Using r2SCAN in VASP 6.6.1, I looked for the biaxial strain in the (001) plane at which the volume per atom of CdCu2GeSe4 (I-42m) equals 22.537 Å³ to within 0.030 Å³. Only the following settings could be computed: -3.6, -2.4, -1.2 and 0 %.

The first calculation, at 0 %, comes out at 23.120 Å³. So far the value was too high. It is well established that stretching a crystal usually gives it more volume, so the next setting to try was -2.4 %, and it gave 22.725 Å³.

A straight line through the last two runs reaches the target at about -3.5 %. The nearest setting available is -3.6 %, and it gives 22.516 Å³. Since this is within the tolerance, there was no need for another run.